Which of the crystals of four elements has the wanted elastic constant C44

Among 13 crystals of four elements, we look for an elastic constant C44 of 44 GPa within 5 GPa. Candidates are run one after another, with r2SCAN in the unnamed plane-wave code.

The table lists the volume per atom of each candidate from earlier calculations.

\begin{tabular}{lr}
\hline
candidate & volume per atom (Å³) \\
\hline
La2MnCdO6 (R-3) & 12.90 \\
MgZnHgTe3 (P3m1) & 32.57 \\
NbMnAlCo (F-43m) & 12.89 \\
YAlInN3 (P3m1) & 11.84 \\
Zr2TaNbN4 (P-6m2) & 11.26 \\
Al6Ni3PtRu2 (P4/mmm) & 12.76 \\
ZnCu2GeTe4 (I-42m) & 27.20 \\
AlGa5SbAs5 (P3m1) & 23.75 \\
AlCu2AgTe4 (I-42m) & 27.67 \\
TiAlWMo (F-43m) & 15.54 \\
Al3CuP2Te2 (P-4m2) & 23.73 \\
Cs2NaMoF6 (Fm-3m) & 17.24 \\
TiTaRuW (F-43m) & 15.55 \\
\hline
\end{tabular}

Earlier results show a trend for crystals of four elements. A larger volume per atom usually comes with a lower elastic constant C44. We choose candidates with this in mind. The first candidate is TiAlWMo. Its elastic constant C44 comes out as 106 GPa. Since the result is too high, the next candidate has a larger volume per atom: AlGa5SbAs5, at 23.75 Å³, giving 35 GPa. A straight line through the last two results puts the target at a volume per atom of about 22.71 Å³. Of the remaining crystals, Al3CuP2Te2 comes nearest (23.73 Å³). It gives 45 GPa. This crystal is the one we were looking for.